Using SevenNet with SevenNet-0, we search for the strain along [11-20] under uniaxial stress at which the transverse strain of SnC (P6_3mc) equals 0.5 % within 0.1 %. Calculations are possible at -1.6, -0.8, +0.8 and +1.6 %, but not at any setting in between.

Starting at +0.8 %, we obtain −0.2 %. Our value is too low. It is known that a crystal that is stretched in one direction usually shrinks across it, so the search continues with −0.8 %. This gives 0.2 %. A linear estimate from the last two runs puts the target at about −2.00 %. The nearest setting we can use is −1.6 %, giving 0.5 %. As this falls within the tolerance, we stop the search, having made three runs in total.